Using MACE-MPA-0 in MACE, we look for a crystal with a mean nearest-neighbour distance of 2.542 Å, within 0.030 Å, among 9 crystals that contain ruthenium. The candidates are calculated one by one. Before starting, here is the mean atomic mass of every candidate:

```
candidate             mean atomic mass (u)
TaCo3Ru3W (P4mm)                     105.6
TiRuO4 (P-42_1m)                      35.5
La3Al2RuO9 (Cmmm)                     47.7
AlFeNiRu (F-43m)                      60.6
Al2Ru (antifluorite)                  51.7
NiRu2 (P-62m)                         86.9
NbAlRu2 (Heusler)                     80.5
Sr3Zr2RuO9 (P-3m1)                    46.0
VRuN (I-4m2)                          55.3
```

For crystals that contain ruthenium, a higher mean atomic mass mostly goes with a larger mean nearest-neighbour distance, according to earlier results. This helps us decide which candidate to try.

First we calculate La3Al2RuO9 and obtain 2.048 Å.

Since we are below the target, we move to a higher mean atomic mass and try NiRu2, with a mean atomic mass of 86.9 u. This gives 2.605 Å.

The last two results, joined by a straight line, point to a mean atomic mass of about 82.5 u. Among those left, NbAlRu2 is closest at 80.5 u. It gives 2.683 Å.

This goes against the rule of thumb: NbAlRu2 takes us further from the target. Clearly the mean atomic mass is not the only factor, and the search goes on. We need a lower result, which points to a lower mean atomic mass. AlFeNiRu, with 60.6 u, gives 2.554 Å.

That meets the target of 2.542 Å within the tolerance, so this is the crystal we wanted.